Using SevenNet 0.13.0 with SevenNet-0, candidates from 13 crystals that contain selenium are calculated one by one until one has a shear modulus of 22.84 GPa within 0.60 GPa. From earlier calculations, each candidate has a known formation energy:

```
candidate            formation energy (eV/atom)
Mg4Te2SeS (Pm)                            −1.08
La4SeSO4 (P2/m)                           −3.17
Ca3SnSe (Pm-3m)                           −0.93
GaIn2Cu3Se6 (P-4m2)                       −0.46
HgPbTeSe (R3m)                            −0.30
Zn4Te2SeS (Pm)                            −0.58
KAuSeO6 (P312)                            −0.56
Sn4Te2SeS (C2/m)                          −0.37
Hg2SeS (Cm)                               −0.17
Sn2TeSe (R-3m)                            −0.38
CaSe (rock salt)                          −2.03
CuPb3Te2Se2 (Pm)                          −0.34
Zn4TeSe3 (P-43m)                          −0.65
```

For crystals that contain selenium, a higher formation energy has mostly gone with a lower shear modulus in earlier results. The choice is guided by that. Starting with HgPbTeSe gives 4.84 GPa. Below target, so the search moves to a lower formation energy: CaSe at −2.03 eV/atom gives 24.37 GPa. Since the result exceeds the target, Ca3SnSe follows, with a higher formation energy of −0.93 eV/atom, and yields 23.20 GPa. The search ends here, after three runs: this crystal meets the target, 22.84 GPa.